Which of 11 crystals that contain lithium has a maximum zone-centre phonon frequency without LO shift of 727.0 cm⁻¹, within 20.0 cm⁻¹? Candidates were calculated one after another with SevenNet-0 in SevenNet.

Below, the candidates are listed together with their volume per atom, taken from earlier calculations.

| candidate | structure | volume per atom (Å³) |
|---|---|---|
| Li2Cu3F6 | C2/m | 12.1 |
| LiInSn2O6 | R3 | 12.4 |
| Li6AlIn5 | P3m1 | 19.8 |
| Li2O | Pn-3m | 12.6 |
| K2LiFeF6 | P-3m1 | 15.1 |
| Li3As | P6/mmm | 21.8 |
| CaLi5 | P6/mmm | 23.8 |
| Li2TaPO6 | R-3 | 9.1 |
| Li3OF | Pm-3m | 9.9 |
| KLiSO | P3m1 | 21.7 |
| Li7TiO6 | R3 | 9.3 |

In earlier results for crystals that contain lithium, those with a larger volume per atom were mostly found to have a lower maximum zone-centre phonon frequency without LO shift, and the candidates were selected accordingly.

The first candidate, Li6AlIn5, gives a maximum zone-centre phonon frequency without LO shift of 273.8 cm⁻¹.

With the value below the target, we turned to Li2TaPO6, whose volume per atom is smaller at 9.1 Å³, giving 949.6 cm⁻¹.

Following the linear estimate of about 12.6 Å³ for the volume per atom, the next candidate was Li2O (12.6 Å³), which yields 728.2 cm⁻¹.

With this result within the tolerance, the crystal meets the target of 727.0 cm⁻¹, and no further candidates were examined.